### Which of the crystals of space group Cm has the wanted Fermi velocity

You want to know which of 9 crystals of space group Cm comes to a Fermi velocity of 5.1 ×10⁵ m/s, give or take 0.2 ×10⁵ m/s. I work through them one at a time with PBE in Quantum ESPRESSO. We already have the volume per atom for every candidate from earlier calculations. They are:

| candidate | volume per atom (Å³) |
|---|---|
| B2AsN | 10.928 |
| Co2CuRu | 12.025 |
| NiCu2Ru | 12.254 |
| TaNbCN | 11.233 |
| InAlSb2 | 25.984 |
| GaInSbN | 20.726 |
| TiTaSiGe | 16.058 |
| AlInSbN | 20.435 |
| B2SbN | 12.798 |

I let earlier results for crystals of space group Cm guide the choice. In those, the Fermi velocity is mostly higher where the volume per atom is larger.

My first calculation is for TaNbCN and gives 3.3 ×10⁵ m/s.

The value is too low. Next is TiTaSiGe, with a larger volume per atom of 16.058 Å³, and it gives 4.3 ×10⁵ m/s.

A linear estimate places the target at a volume per atom near 19.918 Å³. Among the remaining crystals, AlInSbN with 20.435 Å³ is closest. It gives 5.1 ×10⁵ m/s.

That is within the tolerance, so this is the crystal the search was for.